Which of 12 crystals that contain tin has a density of 6.57 g/cm³, within 0.20 g/cm³? The density is calculated with PBE in VASP, one candidate at a time. For every candidate, the mean atomic mass is already known:

```
candidate,mean atomic mass (u)
ZrNbSnO6 (P3m1),44
Ge5SnPb4 (I-4m2),131
Si3Ge3Sn2 (Pm),67
Cu7Ag2Sn2Sb (P3m1),85
Si7SnC8 (R3m),26
SnBi (R-3m),164
AgAuSn2 (P3m1),136
Si2GeSn3 (Imm2),81
Si9Sn (I-4),37
Mg3Sn (Cmmm),48
Si9Ge2Sn3 (R3m),54
MoSnH2O6 (R-3),31
```

In earlier results for crystals that contain tin, those with a higher mean atomic mass mostly had a higher density. This rule shapes which candidate comes next.

The first candidate is AgAuSn2. Its density comes out at 9.44 g/cm³. The result is too high. The next pick is Si2GeSn3, with a lower mean atomic mass of 81 u. It returns 4.70 g/cm³. The result is too low. The next pick is Ge5SnPb4, with a higher mean atomic mass of 131 u. It returns 6.64 g/cm³. It lies within the tolerance, so this is the crystal that was sought. The search took three runs.